The question was at which thickness of a film with (001) faces the band gap of ZrS2 (P2_1/c) reached 0.980 eV, within 0.020 eV. We answered it with PBEsol calculations in the unnamed plane-wave code. The answer had to come from runs at 6.2, 9.3, 12.4 and 15.6 Å. Those were the only settings allowed.

The first run was at 9.3 Å. It gave 1.021 eV.

That was too high. One run did not show which way to go, so we tried 15.6 Å. It gave 0.874 eV.

One result at 9.3 Å was on one side and one at 15.6 Å on the other. We ran at 12.4 Å, between them, and got 0.972 eV.

That fell within the tolerance. No further run was needed.